Which of 14 crystals that contain arsenic has a minimum direct gap of 1.1 eV, within 0.1 eV? The minimum direct gap is calculated with PBE+D3 in GPAW 26.7.0, one candidate at a time.

For each candidate, the volume per atom from earlier calculations is:

| candidate | structure | volume per atom (Å³) |
|---|---|---|
| Ga2AsP | P-4m2 | 22.160 |
| ZnSiAs2 | I-42d | 21.633 |
| Ga3As2P | Imm2 | 22.591 |
| Al3SbAs2 | P3m1 | 25.212 |
| BAs | zinc blende | 13.724 |
| SiAs2O7 | P6_3/m | 13.272 |
| AlAs | zinc blende | 23.175 |
| Al3InAs4 | P-43m | 24.387 |
| AlIn2As3 | P3m1 | 26.772 |
| Ga6AsP5 | P3m1 | 21.331 |
| GaAlAs2 | R3m | 23.338 |
| AlGa2As3 | P3m1 | 23.387 |
| GaAs | wurtzite | 23.493 |
| GaAs | zinc blende | 23.494 |

Among crystals that contain arsenic, those with a larger volume per atom have mostly had a smaller minimum direct gap in earlier results, and the search uses this. Al3SbAs2 is calculated first and gives 0.7 eV. The value lies below the target, so GaAs (zinc blende) is chosen for its smaller volume per atom, 23.494 Å³. It yields 0.3 eV. Contrary to the rule of thumb, the result for GaAs (zinc blende) moved away from the target, which shows that volume per atom is not all that counts. Since the value falls short of the target, the search turns to a crystal with a smaller volume per atom, namely Ga6AsP5 (21.331 Å³). The result is 1.0 eV. The result is within the tolerance. This crystal is the one sought, found after three runs.